**Search for a target band gap among crystals of four elements**

Using HSE06 in the unnamed plane-wave code, the band gap is calculated for candidates from a set of 10 crystals of four elements, one after another, until one reaches 2.3 eV within 0.1 eV.

The table below lists the mean nearest-neighbour distance of each candidate, taken from earlier calculations.

| candidate | structure | mean nearest-neighbour distance (Å) |
|---|---|---|
| Cu3AsSeS3 | R3m | 2.275 |
| Zn4CdTeSe4 | R3m | 2.510 |
| Ga2CuAgSe4 | I-4 | 2.457 |
| Cu4SiGeTe6 | Cm | 2.552 |
| GaCuTeS | Cc | 2.394 |
| Ca2MgHg3O6 | C2/m | 2.042 |
| Sc3GaInN5 | Imm2 | 2.190 |
| MgZn3C4N8 | R-3m | 1.463 |
| CdAu2SnTe4 | I-42m | 2.762 |
| ZrNb2WN4 | P3m1 | 2.167 |

Earlier results for crystals of four elements show that those with a larger mean nearest-neighbour distance mostly have a smaller band gap. This guides the choice of candidates.

1. Starting with GaCuTeS, the search obtains a band gap of 1.6 eV.
2. The value falls short of the target. The next choice is Sc3GaInN5, which has a smaller mean nearest-neighbour distance of 2.190 Å, and the calculation gives 2.3 eV.

Since this result is within the tolerance of the target value, the search among the candidates is complete.